**Screening films with (11-20) faces that contain rhodium by their work function**

Our question is which of 8 films with (11-20) faces that contain rhodium has a work function equal to 4.371 eV, within a tolerance of 0.020 eV. We answer it by calculating one candidate at a time, with PBE in Quantum ESPRESSO. For each candidate, the mean nearest-neighbour distance is known from earlier calculations and is shown below.

```
candidate     crystal structure                    film  mean nearest-neighbour distance (Å)
CoRh2(11-20)                  –  8 Å, Co at the surface                               2.4949
Rh(11-20)                   hcp                   9.5 Å                               2.6377
PdRh2(11-20)                  –  8 Å, Pd at the surface                               2.6744
Rh2Mo(11-20)                  –  8 Å, Mo at the surface                               2.5993
PtRh(11-20)                R-3m                   9.7 Å                               2.6731
CoRh(11-20)                R-3m                   7.9 Å                               2.4843
CuRh(11-20)             WC type                   5.3 Å                               2.5502
RhRu(11-20)                R-3m                   5.4 Å                               2.5565
```

For films with (11-20) faces that contain rhodium, earlier results suggest a simple rule: where the mean nearest-neighbour distance is larger, the work function is mostly larger as well. We let this rule guide the search.

For the first run we choose RhRu(11-20), and obtain 4.698 eV. Because this is too high, the next run is for CoRh(11-20), a crystal with a smaller mean nearest-neighbour distance (2.4843 Å). It yields 4.384 eV. This crystal meets the target within the tolerance, which concludes the search.